Biaxial strain in the (0001) plane as a control on the band gap of AlGa3O6 (R3)

Calculations with PBE in VASP are used to determine the biaxial strain in the (0001) plane at which AlGa3O6 (R3) has a band gap of 2.46 eV, to within 0.04 eV. It should be kept in mind that the calculations were restricted to -1.5, 0, +1.5 and +3 %.

The search opens with a run at 0 %, which gives 3.00 eV. The value lies above the target. Since one run alone cannot show the direction, we try +1.5 % next and obtain 2.74 eV.

From a linear estimate based on the last two runs, the target should lie near +3.1 %. A run at the nearest available setting, +3 %, gives 2.44 eV. That result is close enough to the target, so no further runs are needed. In total the search took three runs.